This section reports on a search among 10 crystals of space group P-4m2 for one with a minimum direct gap of 1.293 eV, with a tolerance of 0.100 eV. Each candidate is calculated in turn with HSEsol in VASP. All calculations start from structures that had previously been relaxed with PBEsol.

The search can draw on the mean atomic mass, which is known for each candidate and listed below.

| candidate | mean atomic mass (u) |
|---|---|
| RbTiCuN2 | 45.0 |
| LaTaO4 | 64.0 |
| MgZnO2 | 30.4 |
| ScTaO4 | 48.3 |
| TaAlO4 | 45.3 |
| YTaO4 | 55.6 |
| Pb2SeS | 131.4 |
| Cd2TeSe | 107.8 |
| BeHgS2 | 68.4 |
| Si3Ge4Sn | 61.7 |

The choice among the candidates draws on earlier results for crystals of space group P-4m2, in which those with a higher mean atomic mass mostly have a smaller minimum direct gap.

The first candidate is TaAlO4, whose minimum direct gap comes out as 4.479 eV. As the value is too high, the search moved to a higher mean atomic mass, taking Cd2TeSe (107.8 u). The outcome was 1.240 eV. As this agrees with the target of 1.293 eV, the crystal in question is the one sought, found after two runs.